### Search over biaxial strain in its plane for a target band gap of NbReWS6 (single layer)

Task: find the biaxial strain in its plane at which NbReWS6 (single layer) has a band gap of 1.1 eV ± 0.1 eV, using GLLB-SC in GPAW. Structures were relaxed beforehand with r2SCAN. The available settings are 0, +1.2, +2.4 and +3.6 %, and no others.

The first run, at 0 %, gives 1.8 eV. Since the first run, at an extreme setting, came out too high, the search can only move in one direction. +2.4 % is next and yields 1.2 eV. The result is close enough to 1.1 eV, and the search ends here.